I am looking for a crystal among 14 crystals that contain bismuth whose density is 9.605 g/cm³, give or take 0.200 g/cm³. Each candidate is calculated separately with PBEsol in VASP.

The mean atomic mass of each candidate is known in advance, as listed here.

```
candidate                 mean atomic mass (u)
La2ScBiO6 (R3)                              63
LiMgBi (P4/nmm)                             80
Bi3SbTe3S3 (Cm)                            123
GaIn3BiAs3 (Amm2)                          106
BiSbN2O (Cc)                                75
KBiO3 (cubic perovskite)                    59
SrTaPbBiO6 (Cm)                             78
Li4TaNb2BiO12 (C2)                          40
SrBi3 (Cu3Au type)                         179
In2BiSbTe4 (C2/m)                          134
ZnBi2 (P6/mmm)                             161
Nd2GaAu2Bi (P-6m2)                         160
Ga4BiAs3 (Pmm2)                             89
BiSbTe3 (Immm)                             143
```

For crystals that contain bismuth, earlier results link a higher mean atomic mass to a higher density in most cases. That guided which candidate I took. The first candidate is BiSbN2O, with a density of 7.826 g/cm³. That is too low, so the next candidate should have a higher mean atomic mass. I chose Bi3SbTe3S3, whose mean atomic mass is 123 u. It gives 6.888 g/cm³. The result for Bi3SbTe3S3 moved away from the target, against the rule of thumb, so mean atomic mass is not the only factor. I continue the search. Since the result is below the target, I picked a crystal with a higher mean atomic mass: SrBi3, at 179 u. It gives 9.556 g/cm³. This is the crystal I was looking for, so the search ends here.